Task: find the shear strain between [110] and [001] at which Ir (fcc) has a mean nearest-neighbour distance of 2.693 Å ± 0.002 Å, using PBEsol in GPAW 26.7.0. You can run the calculation at 0, +1.5, +3 and +4.5 %, but at no other setting.

The run at 0 % comes first and returns 2.707 Å. Since the first run, at an extreme setting, came out too high, the search can only move in one direction. +1.5 % is next and yields 2.693 Å. That meets the target 2.693 Å within the tolerance. Search complete after two runs.